The aim is to establish, by PBE calculations in GPAW 26.7.0, the share of P replaced by As at which the density of AlIn3SbP3 (Amm2) equals 4.475 g/cm³ to within 0.030 g/cm³. For this study, calculations are possible at 0, 33.3, 66.7, 83.3 and 100 % and at no other setting.

Starting at 66.7 %, the value obtained is 4.879 g/cm³. The result exceeds the target, but one run cannot show the trend. A second run at 0 % gives 4.493 g/cm³. The value falls within tolerance, which concludes the search after two runs.